The task was to find the biaxial strain in the (100) plane at which the in-plane stress of SiO2 (I-4m2) reached 1.824 GPa, within 0.200 GPa. This was determined with PBEsol calculations in VASP. Only the settings -1.5, -0.75, +0.75 and +1.5 % were available for runs.

A first calculation at -1.5 % returned -1.721 GPa. The last result was too low. The next setting, +0.75 %, was chosen on the side indicated by the fact that more stretching needs more tensile stress. It gave 0.881 GPa.

A linear estimate from the last two results put the target at about +1.57 %. The run was made at +1.5 %, the closest setting, and gave 1.775 GPa. That value lay within the tolerance, and the search was closed.